A search was made among 8 crystals that contain rubidium for a maximum zone-centre phonon frequency without LO shift of 298 cm⁻¹, within 30 cm⁻¹, with each candidate calculated in turn using LDA in the unnamed plane-wave code.

The candidates are listed below together with their mean atomic mass, which was known in advance.

| candidate | structure | mean atomic mass (u) |
|---|---|---|
| RbVMnO6 | Imma | 31.93 |
| RbAgF3 | cubic perovskite | 50.07 |
| Rb2PdC2 | P-3m1 | 60.28 |
| CsRb4 | C2/m | 94.96 |
| Cs2RbTaSe8 | I-42m | 97.00 |
| Rb2TaNbO6 | P4/mmm | 54.08 |
| RbAu5 | P6/mmm | 178.39 |
| Cs2RbTaS8 | I-42m | 65.73 |

Earlier results for crystals that contain rubidium showed that those with a higher mean atomic mass mostly had a lower maximum zone-centre phonon frequency without LO shift, and this guided the choice of candidates.

1. The first calculation, for Cs2RbTaS8, yielded 523 cm⁻¹.
2. To lower the result, a candidate with a higher mean atomic mass was selected, namely Cs2RbTaSe8 (97.00 u). It gave 292 cm⁻¹.

This crystal satisfied the requirement of 298 cm⁻¹, and the search closed after two runs.